Calculations with PBE in SIESTA are used to determine the strain along [1-100] under uniaxial stress at which HgCdSe2 (P3m1) has a mean nearest-neighbour distance of 2.7042 Å, within 0.0003 Å. Runs can be carried out at -1.5, -0.75, 0, +0.75 and +1.5 %, and at no other settings.

The search begins at 0 %, where the result is 2.7036 Å. Given that stretching a crystal usually moves its atoms apart, and that the present value is too low, the setting +1.5 % follows. Its result is 2.7052 Å. According to a linear estimate from the last two runs, the target lies at about +0.56 %. A run at the nearest available setting, +0.75 %, gives 2.7043 Å. This lies within the tolerance, and the search ends.